The task: find the strain along [001] under uniaxial stress at which NbAsO4 (Pna2_1) has a minimum direct gap of 2.850 eV, to within 0.005 eV. We compute with PBEsol in Quantum ESPRESSO. The set of possible settings consists of 0, +0.8, +1.6 and +2.4 % and nothing in between.

A first run at 0 % returns 2.909 eV. We start at the end of the available settings, and the value comes out too high. The remaining settings all lie on one side, so we take +0.8 % next and find 2.891 eV. Through the last two results, a straight line hits the target near +2.62 %. At +2.4 %, the nearest setting we can use, we get 2.817 eV. A straight line through the last two runs reaches the target at about +1.69 %. The nearest available setting, +1.6 %, gives 2.852 eV. The run at +1.6 % gives 2.852 eV and meets the target.

All runs from the steps above appear below, in the order of calculation.

```json
[
  {"strain (%)": 0, "minimum direct gap (eV)": 2.909},
  {"strain (%)": 0.8, "minimum direct gap (eV)": 2.891},
  {"strain (%)": 2.4, "minimum direct gap (eV)": 2.817},
  {"strain (%)": 1.6, "minimum direct gap (eV)": 2.852}
]
```